**NaCl (rock salt): the pressure required for a given change in volume per atom**

It was to be found at which pressure the change in volume per atom of NaCl (rock salt) comes to -6.56 %, within 0.40 %. For this, calculations were run with PBE in GPAW. The answer has to be looked for among 1, 2, 3 and 4 GPa, since runs are possible at these settings only.

A first run was made at 1 GPa and gave -3.69 %. Since the first run already used an extreme setting and its value came out too high, the search could only continue in one direction. The next run was made at 3 GPa, which gave -9.33 %. A straight line through the last two results gives about 2.0 GPa for the target. The nearest available setting is 2 GPa, which gave -6.75 %. The target of -6.56 % is met within the tolerance, so no further runs were needed.

Below, each of the runs is listed in the order in which it was done.

```
pressure (GPa)  change in volume (%)
1                              -3.69
3                              -9.33
2                              -6.75
```